Ga2SbN (P3m1): adjusting pressure to obtain a required maximum zone-centre phonon frequency without LO shift

This brief records a search for the pressure that brings the maximum zone-centre phonon frequency without LO shift of Ga2SbN (P3m1) to 580.8 cm⁻¹, to within 7.0 cm⁻¹, using PBEsol as implemented in VASP 6.6.1. Only the settings 0, 5, 10 and 15 GPa are accessible to the calculations.

The first run, at 15 GPa, gives 626.5 cm⁻¹. An extreme setting was used for the first run, and the resulting value exceeded the target. The remaining settings all lie on one side of it. Of these, 10 GPa came next and gave 606.0 cm⁻¹.

From the last two runs, a linear estimate puts the target at approximately 3.9 GPa. The nearest setting that can be used is 5 GPa, which gives 582.5 cm⁻¹. This meets the target within the tolerance. The search concludes after three runs.

Table of all runs, listed in the order of execution:

| pressure (GPa) | max. phonon at Γ, no LO shift (cm⁻¹) |
|---|---|
| 15 | 626.5 |
| 10 | 606.0 |
| 5 | 582.5 |